This search looks for the pressure giving CoNiB (Fmmm) a volume per atom of 8.281 Å³, with a tolerance of 0.020 Å³. Each run is a PBEsol calculation in VASP 6.6.1. For reference, the available settings are 0, 4, 8 and 16 GPa, and no others.

First run at 0 GPa: 8.383 Å³. 8 GPa was chosen next because pressure lowers the volume per atom and the last value was too high. It comes out at 8.165 Å³. Drawing a straight line through the last two points puts the target near 3.7 GPa. We run the nearest available setting, 4 GPa, and get 8.270 Å³. This meets the target of 8.281 Å³ to within the tolerance, and the search ends.